The task is to find which of 11 films with (11-20) faces has an electron affinity of 3.375 eV, within 0.040 eV. The electron affinity is calculated for one candidate at a time with PBEsol in GPAW 26.7.0. Earlier calculations give the band gap of each candidate, listed below.

```
candidate       crystal structure             film  band gap (eV)
GaInN2(11-20)                P3m1            5.0 Å            0.6
ZnS(11-20)                 P6_3mc            7.6 Å            2.6
CuCl(11-20)              wurtzite            9.3 Å            1.3
Si5Sn(11-20)                 P3m1  7.9 Å, H-capped            1.1
In2CS(11-20)                  R3m            3.8 Å            1.1
ScAlP2(11-20)                P3m1            6.0 Å            1.1
SiGe2Pb(11-20)               P3m1            8.3 Å            0.2
Ba2CaF6(11-20)              P-3m1            4.2 Å            5.8
Si2Sn(11-20)                 P3m1  6.2 Å, H-capped            1.4
Mg3Se2S(11-20)               P3m1            4.1 Å            2.8
AlInP2(11-20)                P3m1           10.0 Å            1.4
```

Earlier results for films with (11-20) faces show that those with a larger band gap mostly have a smaller electron affinity. The search uses this to choose the next candidate.

For AlInP2(11-20), the first candidate, the result is 4.061 eV.

Since the value is above the target, a crystal with a larger band gap is chosen next. This is ZnS(11-20), at 2.6 eV, and it gives 3.539 eV.

From the last two results, a linear estimate puts the target at about 3.0 eV in band gap. Among those left, Mg3Se2S(11-20) is nearest at 2.8 eV, and its result is 3.338 eV.

The result is close enough to the target, and the search stops at this crystal.